# Thickness of a film with (10-10) faces as a route to a target minimum direct gap in MgTe (wurtzite)

Calculations with HSE06@PBE in GPAW 26.7.0 serve to find the thickness of a film with (10-10) faces that brings the minimum direct gap of MgTe (wurtzite) to 3.158 eV, to within 0.010 eV. Structural relaxation preceded these calculations and used PBE. Calculations are available only at 4, 8, 12 and 16 Å, so the answer must be chosen from these settings.

The first run, at 4 Å, gives 3.599 eV. A value above the target at the extreme first setting leaves only the settings on one side. Of these, 8 Å comes next and yields 3.241 eV. As the previous step helped but did not suffice, the setting is moved on to 12 Å. The result is 3.186 eV. A further step in the same direction, to 16 Å, gives 3.160 eV, the last one having fallen short of the target. The result is within the tolerance, which ends the search after four runs.